CsPbI3 (cubic perovskite): setting pressure by isotropic strain

Search over isotropic strain for CsPbI3 (cubic perovskite). Target pressure: 3.2 GPa ± 0.2 GPa. Method PBE, program unnamed. We can compute at -4.98, -3.09, -2.87, -0.44 and +0.24 %, and at no setting in between.

Starting at -2.87 %: 1.6 GPa. Current result: too low. Because compressing the lattice raises the pressure, -3.09 % is the setting to try next. The run gives 1.7 GPa. The last two runs put the target at about -6.39 % on a straight line. The closest setting, -4.98 %, gives 3.2 GPa. Close enough to the target of 3.2 GPa. Search finished.

Below is each run from this entry, listed in the order it was made.

```
strain (%)	pressure (GPa)
-2.87	1.6
-3.09	1.7
-4.98	3.2
```